Tuning the band gap of CsSrBr3 (Pnma) by biaxial strain in the (001) plane

We look for the biaxial strain in the (001) plane that brings the band gap of CsSrBr3 (Pnma) to 4.467 eV, to within 0.006 eV, calculating with PBE in ABINIT 10.8.3. The settings available for the runs were 0, +1, +2 and +3 %, and no others.

At 0 %, the first calculation gives 4.496 eV.

Because the starting setting was already at the edge of the range, a result that is too high leaves the search with only one direction to move in. Trying +2 % next gives 4.431 eV.

Drawing a straight line through the last two results, we expect the target at about +0.9 %. The nearest setting we can use is +1 %. It gives 4.465 eV.

The result is within the tolerance, so the search is complete after three runs in total.